# A search for longitudinal speed of sound among crystals that contain rubidium

The aim is to find, among 11 crystals that contain rubidium, one with a longitudinal speed of sound of 5.1 km/s, give or take 0.1 km/s. Candidates are calculated one by one with PET-OMat-S in UPET 0.3.1. Here is the volume per atom for each candidate, taken from earlier calculations.

<table>
<tr><th>candidate</th><th>structure</th><th>volume per atom (Å³)</th></tr>
<tr><td>Rb2WCl6</td><td>Fm-3m</td><td>30.113</td></tr>
<tr><td>RbAlC2O6</td><td>R-3</td><td>12.631</td></tr>
<tr><td>Rb4MoS4</td><td>P-43m</td><td>34.430</td></tr>
<tr><td>Rb2WBr6</td><td>Fm-3m</td><td>35.190</td></tr>
<tr><td>CsRbCd2Br6</td><td>Fm-3m</td><td>35.183</td></tr>
<tr><td>Rb2WI6</td><td>Fm-3m</td><td>43.745</td></tr>
<tr><td>CsRbBr8</td><td>Pc</td><td>41.453</td></tr>
<tr><td>RbGa6Au4</td><td>P-6m2</td><td>20.412</td></tr>
<tr><td>RbKCu2F6</td><td>Fm-3m</td><td>13.860</td></tr>
<tr><td>RbSr3AsSe2</td><td>P4/mmm</td><td>37.667</td></tr>
<tr><td>Rb4MoSeS3</td><td>R3m</td><td>35.406</td></tr>
</table>

The choice is guided by a trend seen earlier for crystals that contain rubidium: those with a larger volume per atom tend to have a lower longitudinal speed of sound. First up is Rb2WCl6, which gives 2.3 km/s. Too low, so the next pick has a smaller volume per atom. That is RbAlC2O6, at 12.631 Å³, and it comes out at 5.9 km/s. Joining the last two results with a straight line suggests a volume per atom near 16.516 Å³. Among those left, RbKCu2F6 is nearest with 13.860 Å³. It comes out at 5.1 km/s. That is a match, which ends the search after three runs.